### Finding the share of O replaced by N that gives Mg2ZrO4 (I-42d) a chosen gap between filled and empty levels

The question is which share of O replaced by N brings the gap between filled and empty levels of Mg2ZrO4 (I-42d) to 2.092 eV within 0.020 eV. It is answered by runs with r2SCAN in the unnamed plane-wave code. The available settings are limited to 0, 3.12, 6.25 and 12.5 %.

At 12.5 %, the first calculation gives 1.514 eV. The first run used an end setting. Its result is too low. So the remaining candidates all lie on one side. The run at 3.12 % comes next. It yields 2.094 eV. This is within the tolerance of the target. The search ends with two runs in total.